# Finding the biaxial strain in the (001) plane that gives InPd5As (P4/mmm) a target mean nearest-neighbour distance

Using UPET with PET-MAD-S 1.6, we search for the biaxial strain in the (001) plane at which InPd5As (P4/mmm) has a mean nearest-neighbour distance of 2.615 Å, to within 0.003 Å. Runs can be done at -3, -1.5, 0, +1.5 and +3 %, but not at any setting in between or beyond.

The first run, at 0 %, gives 2.593 Å. The value we have is too low, and we know that stretching a crystal usually moves its atoms apart. That points us to +1.5 %. This run gives 2.606 Å.

A linear estimate from the last two runs points to about +2.5 %. We use +3 %, the nearest setting we can run, and obtain 2.614 Å. That falls close enough to 2.615 Å, and the search is done.